# Screening crystals that contain iodine for a target effective electron mass

Among 9 crystals that contain iodine, which one has an effective electron mass equal to 0.50 mₑ, to within 0.01 mₑ? We answer this by calculating the effective electron mass of candidates in turn, using r2SCAN+D3(BJ) in GPAW. All geometries were taken from earlier relaxations with PBE+D3(BJ).

The table below gives the band gap of each candidate, taken from earlier calculations.

```
candidate        band gap (eV)
BeI2 (Ibam)               4.23
K3HI2 (P4/mmm)            4.00
Cs3HI2 (P4/mmm)           3.36
LiBiI4 (C2/m)             2.30
BiSbI3Cl3 (P3)            2.44
CdHgI4 (P-4m2)            1.90
InSbI3Cl3 (P3)            2.30
Na3HI2 (P4/mmm)           4.29
Be4I5Br3 (P1)             4.70
```

Among crystals that contain iodine, a larger band gap has mostly gone with a larger effective electron mass in earlier results, and this guides which candidate to try.

1. Take Be4I5Br3 first. Its calculated effective electron mass is 0.82 mₑ.
2. Since the value is too high, we choose Cs3HI2, with a smaller band gap of 3.36 eV, and obtain 0.80 mₑ.
3. The result is above the target. The next candidate should have a smaller band gap, and CdHgI4, at 1.90 eV, gives 0.26 mₑ.
4. The straight line through the last pair of results reaches the target at a band gap of about 2.55 eV. We therefore take BiSbI3Cl3, whose band gap is 2.44 eV, and find 0.51 mₑ.

This is the crystal that meets the target of 0.50 mₑ, and we stop after four runs.